# The band gap of H2C5S2N2 (P2_1/c) as a function of pressure: work so far

We want to find the pressure at which the band gap of H2C5S2N2 (P2_1/c) comes to 1.73 eV, to within 0.03 eV, using PBEsol+D3(BJ) calculations in VASP. Before these calculations, the structures had already been relaxed with HSE06+D3. The setup allows runs at 0, 2, 4 and 6 GPa only, and nothing in between.

The search begins at 6 GPa, with a result of 1.37 eV. The first run already used the setting at the end of the range, and its value came out too low. Only settings on one side remain, so the next run used 2 GPa, which gave 1.63 eV.

A linear estimate from the two most recent runs gives about 0.5 GPa. The nearest available setting is 0 GPa, which yields 1.80 eV. The target of 1.73 eV lies between the results for 0 GPa and 2 GPa, which are neighbouring settings, but neither result falls within the tolerance. The closest is 0 GPa, at 1.80 eV. A straight line between the two results reaches the target at about 0.8 GPa.